This section finds the share of Br replaced by I that gives Li4H8Br3ClO4 (Pm) a band gap of 4.066 eV, within 0.020 eV. All runs used PBEsol as implemented in Quantum ESPRESSO 7.5. Only 0, 33.3, 66.7 and 100 % are available as settings for the runs.

Starting at 0 %, we obtain 4.555 eV. The result of the first run was too high. That run used a setting at the end of the range, so only one side was left to search. With 33.3 %, the value was 4.116 eV. We went further in the same direction, to 66.7 %. This gives 4.003 eV. The search ended without a setting that meets the tolerance. The results for the neighbouring settings 33.3 % and 66.7 % bracket the target of 4.066 eV, yet both miss it. 33.3 % comes closest, at 4.116 eV. A linear fit between the two points crosses the target at about 48 %.

The following table gives every run, in the order in which it was carried out.

| share replaced (%) | band gap (eV) |
|---|---|
| 0 | 4.555 |
| 33.3 | 4.116 |
| 66.7 | 4.003 |